**Control of the volume per atom of ZnO (wurtzite) by the biaxial strain in the (0001) plane**

Calculations with rigid-ion Morse in LAMMPS are used to find the biaxial strain in the (0001) plane that brings the volume per atom of ZnO (wurtzite) to 11.68 Å³, within 0.01 Å³. Calculations are available only at the following settings: -1.5, -0.75, 0, +0.75 and +1.5 %.

At 0 %, the first run yields 11.63 Å³.

The result is too low, and because stretching a crystal usually gives it more volume, the next setting is +0.75 %. It yields 11.68 Å³.

This is within the tolerance, which ends the search after two runs.